Finding the strain along [11-20] under uniaxial stress that gives WMo3N4 (P-6m2) a set uniaxial stress

The strain along [11-20] under uniaxial stress is sought at which the uniaxial stress of WMo3N4 (P-6m2) comes to 4.224 GPa (tolerance 0.900 GPa). Method: r2SCAN in the unnamed plane-wave code. Runs are possible only at -1.6, -0.8, +0.8 and +1.6 %.

The run at −0.8 % comes out at −4.419 GPa.

The current value is too low. As more stretching needs more tensile stress, +0.8 % is the setting to try next. It gives 4.224 GPa. This matches 4.224 GPa within the tolerance. The search ends after two runs.